The task is to identify which of 12 titanium vacancies in crystals that contain nitrogen has a defect formation energy of 4.304 eV, within 0.200 eV. The defect formation energy is calculated with PBE in Quantum ESPRESSO, one candidate at a time.

The outward shift of the neighbours of each candidate is known from earlier calculations and is listed below.

| candidate | crystal structure | defect | mean outward shift of neighbours (Å) |
|---|---|---|---|
| Hf2Ti3C2N3 | R3m | Ti vacancy (site 3 of 3), cell of 39 atoms | 0.092 |
| Hf2Ti2CN3 | Pmm2 | Ti vacancy (next to 2 C and 4 N), cell of 31 atoms | 0.075 |
| ZrTiN2 | P4/mmm | Ti vacancy, cell of 31 atoms | 0.125 |
| Ti2CN | R-3m | Ti vacancy (next to 3 C and 3 N), cell of 31 atoms | 0.069 |
| Zr2TiN3 | I4/mmm | Ti vacancy, cell of 29 atoms | 0.115 |
| Ti4CN3 | R-3m | Ti vacancy (next to 3 C and 3 N), cell of 31 atoms | 0.066 |
| HfTi3N4 | R-3m | Ti vacancy (site 2 of 2), cell of 31 atoms | 0.079 |
| TiTaCN | P4/mmm | Ti vacancy, cell of 31 atoms | 0.039 |
| Hf3TiN4 | Pm-3m | Ti vacancy, cell of 31 atoms | 0.103 |
| HfTiN | Pmn2_1 | Ti vacancy, cell of 23 atoms | 0.059 |
| ZrTi7N4 | Amm2 | Ti vacancy (site 3 of 4), cell of 23 atoms | 0.075 |
| Ti2NbCN2 | P3m1 | Ti vacancy (next to 6 N), cell of 23 atoms | 0.085 |

The choice of candidates is guided by earlier results for titanium vacancies in crystals that contain nitrogen, in which a larger outward shift of the neighbours mostly accompanies a lower defect formation energy.

The first calculation, for the Ti vacancy in Hf3TiN4, gives 1.652 eV. The value is below the target. A smaller outward shift of the neighbours is therefore sought, and the Ti vacancy in HfTiN (0.059 Å) is calculated next, giving 3.600 eV. Drawing a straight line through the two most recent results, one expects the target at an outward shift of the neighbours of roughly 0.043 Å. Among those left, the Ti vacancy in TiTaCN (0.039 Å) is nearest, and its result is 4.247 eV. The target is met by the Ti vacancy in TiTaCN, whose calculated value is 4.247 eV.